**Search over biaxial strain in the (0001) plane for a target maximum zone-centre phonon frequency without LO shift in GaInP2 (R3m)**

Sought here is the biaxial strain in the (0001) plane that gives GaInP2 (R3m) a maximum zone-centre phonon frequency without LO shift of 332.1 cm⁻¹ within 0.7 cm⁻¹. The values come from PBE in VASP. Sampling is restricted to -2, -1, 0, +1 and +2 %, with nothing in between.

The search begins at 0 %, with a result of 338.0 cm⁻¹. Since the value is too high and a single run cannot tell the direction, +2 % is tried next, giving 332.1 cm⁻¹. This falls within the tolerance, so the search for 332.1 cm⁻¹ ends with two runs.